### The mean nearest-neighbour distance of ZrO2 (P2_1/c) as a function of share of Zr replaced by Hf, and where it meets the target

The aim here is a mean nearest-neighbour distance of 2.084 Å for ZrO2 (P2_1/c), accurate to 0.001 Å, and the setting to vary is the share of Zr replaced by Hf. All runs use PBEsol in VASP. It is worth stating the constraint explicitly: the only settings available for runs are 0, 25, 50, 75 and 100 %.

We begin at 75 % and obtain 2.070 Å. That is too low, and from one run we cannot tell which way to go. So we try 25 % as well, which gives 2.080 Å. A straight line through the last two runs reaches the target at about 5 %. The nearest available setting is 0 %, and it gives 2.084 Å. That meets the tolerance, and we can stop after three runs.